# Matching a wanted band gap among crystals that contain aluminium

My aim was a crystal with a band gap of 1.617 eV, within 0.100 eV, chosen from 12 crystals that contain aluminium. I calculated each candidate's band gap in turn with PBEsol in VASP 6.6.1. Before choosing, it helps to look at the mean nearest-neighbour distance of the candidates, which earlier calculations have already supplied. The table below gathers them.

| candidate | mean nearest-neighbour distance (Å) |
|---|---|
| Al6SbAs4P (C222) | 2.446 |
| GaAlN2 (P-6m2) | 1.908 |
| AlGaB2Sb4 (Pmm2) | 2.484 |
| InAlN2 (Pm) | 2.119 |
| LaYAl2O6 (R-3) | 1.984 |
| KTi2AlO6 (Amm2) | 1.861 |
| LuAl5 (P6/mmm) | 2.762 |
| Al5Ni2Cu2Rh (Cm) | 2.421 |
| Al8NiRhIr2 (C222) | 2.524 |
| MnAlCo2 (P4_2/mmc) | 2.423 |
| AlInCdTe2S2 (C2) | 2.445 |
| ScAlIn4N6 (Pm) | 2.210 |

In earlier results for crystals that contain aluminium, a larger mean nearest-neighbour distance is mostly paired with a smaller band gap. I used that pattern to decide which candidate to try.

First up is GaAlN2, with a band gap of 1.869 eV.

The result is above the target, so I picked LaYAl2O6, whose mean nearest-neighbour distance is larger at 1.984 Å. It gives 4.567 eV.

With LaYAl2O6, the value went the wrong way despite the rule of thumb. Clearly the mean nearest-neighbour distance is not the whole story, and the search continues. Since the value is too high, I chose AlGaB2Sb4, with a mean nearest-neighbour distance of 2.484 Å, which is larger. The result is 0.000 eV.

The linear estimate from the last two results is a mean nearest-neighbour distance of about 2.307 Å. ScAlIn4N6, with 2.210 Å, is nearest among those left and gives 0.715 eV.

Since the value is too low, I chose InAlN2, with a mean nearest-neighbour distance of 2.119 Å, which is smaller. The result is 1.667 eV.

That value is what I was looking for, so the search ends with this crystal.